Which of 11 crystals of space group P4/mmm has a Young's modulus of 112 GPa, within 8 GPa? We calculate the Young's modulus one candidate at a time with SevenNet-l3i5 in SevenNet 0.13.0. The candidates and their mean nearest-neighbour distances, known from earlier calculations, are listed below.

```
candidate	mean nearest-neighbour distance (Å)
Hf3Ti5N8	2.16
TiNbRu2	2.69
Ba2GePbO6	2.18
Sr3Nb2SnO9	2.22
Sn2TeS	3.06
RbLaHf2O6	2.23
ScVNi2	2.57
Mg4SiGe	2.76
Cs2TaNbO6	2.24
NaLaSi2O6	1.95
SrHf2PbO6	2.24
```

Previous results for crystals of space group P4/mmm suggest that their Young's modulus mostly falls as the mean nearest-neighbour distance rises, being lower where the mean nearest-neighbour distance is larger. This relation guided which candidates were tried. The first calculation, for Hf3Ti5N8, yields 343 GPa. Since the result lies above the target, we turn to a crystal with a larger mean nearest-neighbour distance, namely Sn2TeS (3.06 Å), which yields 54 GPa. A linear estimate from the last two results places the target near a mean nearest-neighbour distance of 2.88 Å, so we take Mg4SiGe, the closest remaining candidate at 2.76 Å, which yields 64 GPa. Since the result lies below the target, we turn to a crystal with a smaller mean nearest-neighbour distance, namely ScVNi2 (2.57 Å), which yields 111 GPa. The search thus ends with this crystal as the one that was sought.